Tuning the uniaxial stress of InAgTeS (I2_12_12_1) by strain along [100] under uniaxial stress

The question is which strain along [100] under uniaxial stress gives InAgTeS (I2_12_12_1) a uniaxial stress of 0.237 GPa, within 0.040 GPa. Runs at several settings with r2SCAN in GPAW answer it. For reference, the available settings are -2, -1, +1 and +2 %, and no others.

The search starts at -1 %, with a result of -0.210 GPa.

A value that is too low calls for a change of setting, and more stretching needs more tensile stress. The next choice is +1 %, with a result of 0.221 GPa.

This lies within the tolerance, so the search ends after two runs.